Calculations with PBEsol, performed in VASP 6.6.1, are used to find the pressure that brings the mean nearest-neighbour distance of Si2GeO6 (C222) to 1.6147 Å within 0.0010 Å. Runs are possible at 0, 3, 6 and 12 GPa only, and no other settings were considered.

The search is started at 3 GPa, which yields 1.6223 Å. Because pressure usually brings the atoms closer together, and the current value is too high, the search was moved to 12 GPa. There, 1.6029 Å was obtained.

Assuming a linear dependence between the last two points, the target would be reached at about 6.5 GPa. At 6 GPa, the nearest setting available, 1.6150 Å is obtained. The target value, 1.6147 Å, is thus reached within the tolerance, and the search was stopped.